The aim is to determine at which biaxial strain in the (110) plane the volume per atom of MgAg (CsCl type) reaches 18.548 Å³, within 0.030 Å³. This is addressed with calculations at the optB88-vdW level in SIESTA 5.4.2. Calculations are available only at 0, +0.8, +1.6 and +2.4 %.

A first calculation at 0 % yields 18.327 Å³. So far the result is too low. It is known that stretching a crystal usually gives it more volume. The search therefore moves to +1.6 %, and the result there is 18.727 Å³.

A linear estimate from the last two runs places the target at about +0.88 %. The run is made at +0.8 %, the nearest available setting, and gives 18.531 Å³. This lies within the tolerance, and no further runs are required.

The table below summarises every run described above, in the sequence in which it was performed.

```
strain (%)  volume per atom (Å³)
0                         18.327
1.6                       18.727
0.8                       18.531
```